The aim of this series of runs is to find the strain along [111] under uniaxial stress at which the transverse strain of AlNi (CsCl type) reaches 0.429 %, within 0.040 %. Each run is a PBE calculation in VASP. Because runs are possible only at -2, -1, +1 and +2 %, any setting outside this list lies beyond what the data set can address.

At +1 %, the starting point, the calculation yields -0.192 %. The result up to here was too low. Given that a crystal that is stretched in one direction usually shrinks across it, the appropriate next setting was -2 %, and it gave 0.406 %. This is within the tolerance of the target, so the search ended here after two runs.